At which biaxial strain in the (001) plane does the strain normal to the plane of CrCoNi2B4 (Pm) reach -0.9 %, within 0.2 %? We answer this with PBEsol calculations in CP2K. Runs are possible only at -1.5, -0.75, +0.75 and +1.5 %.

A first calculation at -0.75 % yields 1.0 %. The current result is too high. It is known that a crystal that is stretched in a plane usually gets thinner across it. This points to +0.75 %, which gives -0.9 %. The target is met within the tolerance, and the search is complete.